The aim is to find the pressure at which the band gap of K2Te (antifluorite) equals 2.302 eV, within a tolerance of 0.020 eV. The calculations use PBEsol in VASP 6.6.1. The set of settings at which calculations were possible is limited to 0, 1, 2, 3 and 4 GPa.

Calculated at 3 GPa, the value is 2.474 eV. The value lies above the target. To establish the direction in which to proceed, a second run is made at 2 GPa, with the result 2.391 eV. Drawing a straight line through the two most recent results suggests about 0.9 GPa. The run is therefore made at 1 GPa, the nearest available setting, and yields 2.288 eV. This value meets the target of 2.302 eV within the tolerance, so no further runs are required.

The following table gathers the runs described in this section, listed in the order in which they were performed.

| pressure (GPa) | band gap (eV) |
|---|---|
| 3 | 2.474 |
| 2 | 2.391 |
| 1 | 2.288 |